At which biaxial strain in the (111) plane does Au (fcc) reach a density of 18.592 g/cm³, within 0.010 g/cm³? We answer that by running r2SCAN calculations in VASP. Keep in mind that the choices are -1.5, -0.75, 0, +0.75 and +1.5 %. We can't do a run at any other setting.

At 0 %, the result is 18.614 g/cm³. So far the result is too high. The physics helps here: stretching a crystal usually lowers its density. Following that, we pick +0.75 %, which comes out at 18.586 g/cm³. This result meets the target within the tolerance, and with two runs made, we're finished. For the record, interpolation between the runs puts exactly 18.592 g/cm³ at about +0.589 %.